Selecting from crystals of space group P-3m1 by elastic constant C44

Among 10 crystals of space group P-3m1, we seek one with an elastic constant C44 of 168 GPa (within 4 GPa). Candidates are calculated singly, with SevenNet-l3i5 in SevenNet, until one meets this.

Earlier calculations give the volume per atom for every candidate, as set out in the following table.

```json
[
  {"candidate": "Mg2ZrHfSi2", "volume per atom (Å³)": 18.2},
  {"candidate": "Cs4PtRhF12", "volume per atom (Å³)": 20.1},
  {"candidate": "Ti3Cr3Al2C4", "volume per atom (Å³)": 11.6},
  {"candidate": "YSc2N3", "volume per atom (Å³)": 12.6},
  {"candidate": "Co2Ir", "volume per atom (Å³)": 12.4},
  {"candidate": "HfMo2C3", "volume per atom (Å³)": 11.1},
  {"candidate": "Ba2SrTi3O9", "volume per atom (Å³)": 12.8},
  {"candidate": "SrCa2P2", "volume per atom (Å³)": 28.8},
  {"candidate": "Sc2GaInSe6", "volume per atom (Å³)": 26.8},
  {"candidate": "Lu2YF9", "volume per atom (Å³)": 14.3}
]
```

For crystals of space group P-3m1, previous results indicate that the elastic constant C44 is mostly lower where the volume per atom is larger. The search makes use of this when choosing the next crystal.

First, Mg2ZrHfSi2 is calculated, giving 45 GPa.

That is too low, so the next candidate is a crystal with a smaller volume per atom: HfMo2C3, whose volume per atom is 11.1 Å³. It gives 171 GPa.

This crystal is therefore the one we were looking for, and no further candidates need checking.